# Selection of a crystal with a required band gap from films that contain aluminium

Which of 15 films that contain aluminium has a band gap of 0.793 eV, to within 0.100 eV? Candidates are calculated one after another with r2SCAN in VASP 6.6.1.

The following table lists the mean nearest-neighbour distance of the candidates, taken from previous calculations.

```
candidate           crystal structure    film  mean nearest-neighbour distance (Å)
Al3NiCuPt(110)                   P4mm   4.2 Å                                 2.48
Sc2AlSi2(100)                  P4/mbm   9.8 Å                                 2.55
Al5Mo(10-10)                   P6_322  12.7 Å                                 2.68
AlGaAsP(11-20)                   P3m1   5.9 Å                                 2.36
Li5AlO4(010)                     Pmmn   9.6 Å                                 1.82
Al3BiSbAs(11-20)                 P3m1   6.4 Å                                 2.57
Al3SbPN(010)                       Cm   3.6 Å                                 2.02
AlP(11-20)                   wurtzite  15.4 Å                                 2.34
Al2In3As3P2(11-20)                R3m   6.2 Å                                 2.45
Al3Ga3Sb2As3P(010)                 Cm  18.4 Å                                 2.45
AlCuAg2(010)                       Cm   5.9 Å                                 2.52
AlGaS3(001)                      C2/m   6.8 Å                                 2.23
InAlN2(11-20)                     R3m   5.0 Å                                 1.89
AlGaInAs3(010)                   Imm2   4.1 Å                                 2.43
Al4As3P(010)                       Cm   9.9 Å                                 2.39
```

Earlier results for films that contain aluminium show that those with a larger mean nearest-neighbour distance mostly have a smaller band gap. This trend guides the choice of the next candidate. Calculated first, AlGaAsP(11-20) gives a band gap of 1.316 eV. That is too high, so the next candidate has a larger mean nearest-neighbour distance: Al3NiCuPt(110), at 2.48 Å. It gives 0.000 eV. With the value too low, AlGaInAs3(010) is chosen next for its smaller mean nearest-neighbour distance of 2.43 Å. The calculation returns 1.708 eV. With the value too high, Al2In3As3P2(11-20) is chosen next for its larger mean nearest-neighbour distance of 2.45 Å. The calculation returns 0.880 eV. This lies within the tolerance around the target of 0.793 eV, so this crystal is the one sought. The search required four runs.